**Which of the crystals of three elements has the wanted transverse speed of sound**

This part records a search among 9 crystals of three elements for a transverse speed of sound of 1.854 km/s, within 0.090 km/s. Each candidate was calculated on its own with PET-OMat-S in UPET.

Here are the candidates with their mean nearest-neighbour distance, as found in earlier calculations:

```
candidate,mean nearest-neighbour distance (Å)
RuOsP4 (P2_1/c),2.29
GeSnO4 (F-43m),1.77
Fe2Pd3Pt3 (P-4m2),2.75
WSiGe (Cm),2.63
Zr6CN5 (P2/m),2.29
In4CuPd (P4/mmm),2.78
Ge2SnPb (P-4m2),2.73
FeRu6Sb (P4/mmm),2.64
MnPdSi (P-62m),2.42
```

I chose candidates using a trend from earlier results for crystals of three elements. Within this group, a larger mean nearest-neighbour distance is mostly accompanied by a lower transverse speed of sound.

I calculated In4CuPd first. The result was 1.655 km/s. Too low. I picked Ge2SnPb next, with a smaller mean nearest-neighbour distance of 2.73 Å, and obtained 1.907 km/s. With this result within the tolerance, the search is over after two runs, and this is the crystal I was after.